**Ta2PdSe2S4 (single layer): tuning the mean nearest-neighbour distance through the biaxial strain in its plane**

Calculations with PBE in GPAW are used to find a biaxial strain in its plane for Ta2PdSe2S4 (single layer). At that setting, the mean nearest-neighbour distance should equal 2.4584 Å within 0.0007 Å. The choice of setting is limited. A run can be made at 0, +0.5, +1 and +2 % only.

The first setting is 0 %. It gives 2.4532 Å. So far the result is too low. It is known that stretching a crystal usually moves its atoms apart. The search therefore moves to +0.5 %. The value there is 2.4564 Å. A straight line through the two latest results suggests about +0.81 %. Since +1 % is the nearest setting, we run there. It gives 2.4598 Å. Neither +0.5 % nor +1 % gives a result within the tolerance, although the target of 2.4584 Å lies between them. No other setting lies in between. The closest result is 2.4598 Å, from +1 %. A straight line between the two points meets the target near +0.79 %.